This brief searches 8 films with (10-10) faces for an electron affinity of 4.4 eV within 0.1 eV. Candidates are calculated one by one with PBE+D3(BJ) in SIESTA 5.4.2. The crystal structures had been relaxed beforehand with PBEsol.

The band gap of each candidate, from earlier calculations, is listed below.

| candidate | crystal structure | film | band gap (eV) |
|---|---|---|---|
| CdO(10-10) | wurtzite | 12.6 Å | 0.3 |
| GaSb(10-10) | wurtzite | 3.7 Å | 1.3 |
| GaInO3(10-10) | P6_3/mmc | 8.6 Å | 1.2 |
| In6SbAs2P3(10-10) | P31m | 12.8 Å | 1.0 |
| AlInCu2O4(10-10) | P-3m1 | 8.0 Å | 0.5 |
| ZnTe(10-10) | wurtzite | 11.1 Å | 2.0 |
| CdSe(10-10) | wurtzite | 7.4 Å | 1.6 |
| AlP(10-10) | wurtzite | 6.7 Å | 1.8 |

For films with (10-10) faces, earlier data link a larger band gap to a smaller electron affinity in most cases, and this steers the selection.

The search starts with ZnTe(10-10), which gives 3.1 eV. As the value is below the target, In6SbAs2P3(10-10) is chosen next for its smaller band gap of 1.0 eV. It yields 3.8 eV. That is too low. The next candidate has a smaller band gap: AlInCu2O4(10-10) (0.5 eV), which gives 4.3 eV. The result is close enough to the target, and the search among crystals stops here.